For Nb2C (CdI2 type), the mean nearest-neighbour distance should come to 2.172 Å, within 0.001 Å. Calculations with PBEsol in the unnamed code determine the biaxial strain in the (0001) plane needed. Calculations are available only at the following settings: -1, -0.5, 0, +0.5 and +1 %.

The first run, at 0 %, gives 2.180 Å.

So far the result is too high. It is known that stretching a crystal usually moves its atoms apart. The search therefore continues with -1 % and obtains 2.172 Å. With this value inside the tolerance, no further runs are needed.